A minimum direct gap of 1.8 eV, with a tolerance of 0.1 eV, is to be found among 10 crystals that contain indium. Each candidate is calculated separately with PBEsol in FLEUR MaX-R8.1. For each candidate, the mean atomic mass is already available:

| candidate | mean atomic mass (u) |
|---|---|
| ZnIn2Te4 (I-4) | 115.1 |
| InBN2 (I-42d) | 38.4 |
| YSc2In2N5 (R-3m) | 47.8 |
| RbInTe2 (I4/mcm) | 113.9 |
| AlGa2InP4 (P-4m2) | 50.6 |
| YSc4InN6 (C2/m) | 39.0 |
| ScInCdO4 (R3m) | 48.0 |
| In2CdTe4 (I-4) | 121.8 |
| In2MoO6 (P-31m) | 46.8 |
| AlGa4InN6 (P3m1) | 42.1 |

For crystals that contain indium, earlier results show that a higher mean atomic mass mostly goes with a smaller minimum direct gap. This was used to guide the choice.

The first candidate is ScInCdO4, for which a minimum direct gap of 1.3 eV is obtained.

To bring the result up, InBN2 was tried, having a lower mean atomic mass of 38.4 u. It gives 1.9 eV.

This crystal is thus the one that was sought, found after two runs.